# Finding the biaxial strain in the (0001) plane that gives VMoN2 (P6_3/mmc) a target mean nearest-neighbour distance

For VMoN2 (P6_3/mmc), we look for the biaxial strain in the (0001) plane that gives a mean nearest-neighbour distance of 2.095 Å within 0.001 Å, using MACE-MPA-0 calculations in MACE. Runs are possible only at -1.6, -0.8, 0, +0.8 and +1.6 %, and the search therefore stays within this set.

We start at 0 % and obtain 2.102 Å. So far the value is too high. We know that stretching a crystal usually moves its atoms apart. The next run therefore uses -0.8 % and returns 2.097 Å.

The direction is right and the step too small. We run next at -1.6 %, which yields 2.092 Å. Neither -1.6 % nor -0.8 % gives a result within the tolerance, although the target of 2.095 Å lies between them and no setting exists in between. The closer of the two is -0.8 % with 2.097 Å. Drawing a straight line between both results, we estimate -1.12 %.